## Which of the crystals that contain platinum has the wanted net spin moment per atom

The net spin moment per atom is to be 1.13 μB, within 0.04 μB, for one of 9 crystals that contain platinum. Candidates are calculated singly with LDA, using VASP. From earlier calculations, the mean nearest-neighbour distances of the candidates are as follows.

| candidate | mean nearest-neighbour distance (Å) |
|---|---|
| MnAlAgPt (F-43m) | 2.65 |
| CrFeNi4Pt2 (Pmmm) | 2.53 |
| Fe5Co6Pt (Pmmm) | 2.38 |
| FeNiPtIr (P2/m) | 2.58 |
| FeCoNi3Pt3 (P-4m2) | 2.54 |
| Fe2Co2Pt (I4mm) | 2.42 |
| MnFe2Ni8Pt (Pmmm) | 2.44 |
| CoPt6Si (P4/mmm) | 2.71 |
| FeCoNi4Pt2 (Pmmm) | 2.53 |

We are guided by earlier results for crystals that contain platinum: where the mean nearest-neighbour distance is larger, the net spin moment per atom is mostly smaller.

1. Starting with CoPt6Si, the calculated net spin moment per atom is 0.00 μB.
2. Too low, so CrFeNi4Pt2 is tried next, with its smaller mean nearest-neighbour distance of 2.53 Å. Result: 0.75 μB.
3. Linearly, the target corresponds to a mean nearest-neighbour distance of about 2.44 Å. Among the remaining crystals, MnFe2Ni8Pt, with 2.44 Å, is nearest. It gives 1.13 μB.

That matches the target within the tolerance, and the search is complete after three runs.